For Y2SiGeO7 (Cm), the volume per atom is to be brought to 13.697 Å³ within 0.020 Å³ by choosing the biaxial strain in the (001) plane. Runs use PBEsol in VASP. The available settings are -1, 0, +1 and +2 %, and no others.

The first run, at 0 %, gives 13.470 Å³. The value so far is too low. Since stretching a crystal usually gives it more volume, the next setting is +1 %, on the side this points to. It gives 13.583 Å³.

A straight line through the two latest points meets the target at roughly +2.0 %. Next is +2 %, the nearest available, giving 13.690 Å³. That is within the tolerance, so the search ends here.